I want to find the biaxial strain in the (0001) plane at which MoSeS (R3m) has an in-plane stress of 3.5 GPa, within 0.4 GPa. For this I use rev-vdW-DF2 in Quantum ESPRESSO. I can only run the calculation at -1.5, -0.75, +0.75 and +1.5 %, so I will restrict the search to these settings.

I begin at -1.5 %, which gives -3.8 GPa. The current result is too low. I use the fact that more stretching needs more tensile stress, so -0.75 % is the natural next step. It gives -1.8 GPa. A straight line through the last two runs reaches the target at about +1.24 %. The nearest setting available is +1.5 %, which gives 3.4 GPa. That meets the target 3.5 GPa within the tolerance, and I stop.